**A survey of crystals that contain potassium for a chosen mean nearest-neighbour distance**

The aim is to identify one of 13 crystals that contain potassium with a mean nearest-neighbour distance of 3.147 Å, accurate to 0.050 Å, and r2SCAN calculations in VASP are carried out candidate by candidate.

The table below gives the mean atomic mass of each candidate, which is known beforehand.

| candidate | structure | mean atomic mass (u) |
|---|---|---|
| Cs3KF4 | Pm-3m | 64.23 |
| K2Sb4S7 | C2/c | 60.74 |
| K2AgSbS4 | Fddd | 54.51 |
| K2SnBiAsS6 | P3 | 61.20 |
| K2TeBr6 | Fm-3m | 76.14 |
| K3P | Fm-3m | 37.07 |
| RbKWCl6 | F-43m | 57.90 |
| K2MoO4 | C2/m | 34.02 |
| K3ScCl4F2 | I4/mmm | 34.20 |
| K3Nb3B2O12 | P-62m | 30.48 |
| KLaMgWO6 | F-43m | 48.21 |
| CsKNaYCl6 | F-43m | 49.66 |
| K3NaCr2O8 | P-3m1 | 26.59 |

Earlier results for crystals that contain potassium show that those with a higher mean atomic mass mostly have a larger mean nearest-neighbour distance, and this trend guided the choice of candidates.

Calculated first, K3P has a mean nearest-neighbour distance of 3.420 Å. Because the last value is too high, K3NaCr2O8 is chosen next for its lower mean atomic mass of 26.59 u, yielding 1.923 Å. Drawing a straight line through the two most recent results places the target at a mean atomic mass of roughly 35.16 u, which leads to K3ScCl4F2 (34.20 u) and a result of 2.454 Å. Taken together, the results obtained so far and the rule that guided the search place the desired crystal at a mean atomic mass between 34.20 u and 37.07 u, yet none of the untried candidates falls within that window. The closest value came from K3P, at 3.420 Å.